**Matching a prescribed effective hole mass within crystals of space group P3m1**

Calculations with PBEsol in GPAW, carried out for one candidate at a time, are used to find which of 10 crystals of space group P3m1 has an effective hole mass of 0.21 mₑ within 0.05 mₑ. Earlier calculations give the band gap of each candidate, as listed in the following table.

| candidate | band gap (eV) |
|---|---|
| Cd4SiGeO8 | 1.032 |
| Mg2Zn3CdS6 | 1.725 |
| Zr2HfSiC4 | 0.603 |
| Zn2Pb2Te2SeS | 0.499 |
| Ba3SrTaNbO9 | 3.178 |
| LaAlGaSb3 | 0.310 |
| BePbSeS | 0.376 |
| Pb4TeSe2S | 0.872 |
| Zn3Te2S | 0.387 |
| Zn5PbTe6 | 0.460 |

Earlier calculations on crystals of space group P3m1 indicate that band gap and effective hole mass mostly rise together: a larger band gap usually accompanies a larger effective hole mass. The candidates are chosen accordingly.

BePbSeS is taken first and gives 0.42 mₑ.

The value lies above the target. The search therefore moves to LaAlGaSb3, with a smaller band gap of 0.310 eV, and obtains 0.18 mₑ.

This crystal thus meets the target of 0.21 mₑ within the tolerance and ends the search after two runs.